### Search over biaxial strain in the (0001) plane for a target volume per atom of TaWS4 (P-6m2)

The task is to find the biaxial strain in the (0001) plane at which the volume per atom of TaWS4 (P-6m2) reaches 19.66 Å³, within 0.07 Å³. This is determined by calculations with rev-vdW-DF2 in Quantum ESPRESSO 7.5. Permitted settings for the runs: -1.5, 0, +1.5 and +3 %.

A first calculation at 0 % yields 18.69 Å³. So far the value is too low. It is known that stretching a crystal usually gives it more volume. The next setting is therefore +1.5 %, which gives 19.17 Å³. A straight line through the last two points meets the target at about +3.0 %, so the next run is at +3 %, the nearest available setting. It gives 19.66 Å³. The deviation from the target is within the tolerance, which ends the search.